We asked at which strain along [001] under uniaxial stress the mean nearest-neighbour distance of Ti4CN3 (Cmmm) reaches 2.1031 Å, to within 0.0010 Å, and answered this with GFN1-xTB calculations in tblite. Runs could be performed only at 0, +1.2, +2.4 and +3.6 %.

The first run, at 0 %, gives 2.1056 Å. Because the first run was made at an extreme setting and its value came out too high, the search can move in one direction only. With +1.2 %, the result is 2.1001 Å. The target of 2.1031 Å lies between the results for the neighbouring settings 0 % and +1.2 %, but neither result is within the tolerance. The closest is 0 %, with 2.1056 Å. A straight line between the two results reaches the target at about +0.5 %.